At which strain along [0001] under uniaxial stress does the transverse strain of SiGe3 (P-6m2) come to 0.131 %, within 0.020 %? I answered this with r2SCAN calculations in GPAW. The available settings are -2, -1, +1 and +2 %. No runs are possible between or beyond these values.

I began with a run at +2 % and got -0.216 %.

The current value is too low. A crystal that is stretched in one direction usually shrinks across it, so I chose -1 % as the next setting. It gave 0.132 %. Since this lies within the tolerance, no further runs were needed. The search took two runs in total.